## Elastic constant C11 as a selection criterion for crystals of two elements

Among 15 crystals of two elements, one is sought whose elastic constant C11 lies within 10.0 GPa of 80.1 GPa. The elastic constant C11 is obtained candidate by candidate from RPBE calculations in GPAW. The table below lists the mean nearest-neighbour distance for each candidate, taken from earlier calculations.

```
candidate           mean nearest-neighbour distance (Å)
SiGe (zinc blende)                                 2.45
InN (rock salt)                                    2.37
LaBi (rock salt)                                   3.36
HfRu (CsCl type)                                   2.83
ScGa (CsCl type)                                   2.94
TaC (zinc blende)                                  2.10
HfPt (CsCl type)                                   2.91
SnO2 (rutile)                                      2.10
Si3As4 (P-43m)                                     2.44
SiGe (P-6m2)                                       2.44
InAs (rock salt)                                   2.90
ScPt (CsCl type)                                   2.88
GaP (Pa-3)                                         2.37
GeO2 (rutile)                                      1.91
ScN (rock salt)                                    2.27
```

For crystals of two elements, earlier calculations indicate that the elastic constant C11 is mostly lower where the mean nearest-neighbour distance is larger. The selection of candidates follows this trend.

The search begins with SnO2, which gives 199.3 GPa. With the result above the target, SiGe (zinc blende) follows, having a mean nearest-neighbour distance of 2.45 Å, which is larger. Its result is 125.0 GPa. A straight line through the last two results puts the target at a mean nearest-neighbour distance of about 2.66 Å. Of the candidates left, HfRu comes nearest (2.83 Å), and it gives 352.1 GPa. With HfRu, the search moves away from the target despite the rule of thumb, indicating that more than the mean nearest-neighbour distance matters. With the result above the target, ScGa follows, having a mean nearest-neighbour distance of 2.94 Å, which is larger. Its result is 83.7 GPa. That result is within the tolerance, and this crystal is therefore the one sought.